Target: a formation energy of −2.444 eV/atom, within 0.090 eV/atom. Candidates: 9 crystals of four elements. Method: PBE in GPAW, one candidate per run. Earlier calculations give the volume per atom of each candidate:

| candidate | structure | volume per atom (Å³) |
|---|---|---|
| Al2GaAs2P | Cm | 22.780 |
| ScInGeTe4 | Cmme | 30.546 |
| In4SbAs2P | I-42m | 30.182 |
| Zr2HfSiO8 | P-4m2 | 10.945 |
| Sc2GaInO6 | P-3m1 | 12.526 |
| SrGaGeH | P3m1 | 19.780 |
| Sr2AlIn2Pb | P3m1 | 30.785 |
| Na4Cd2CS2 | P4/mmm | 21.203 |
| Cd2HgSeS2 | Imm2 | 27.464 |

This trend holds for crystals of four elements in earlier results: a larger volume per atom mostly means a higher formation energy. It guides the next choice.

The first candidate is Sr2AlIn2Pb. Its formation energy comes out at −0.353 eV/atom. This is too high, so a crystal with a smaller volume per atom is next: Sc2GaInO6, with 12.526 Å³. It gives −2.461 eV/atom. It meets the target within the tolerance. The search ends after two runs.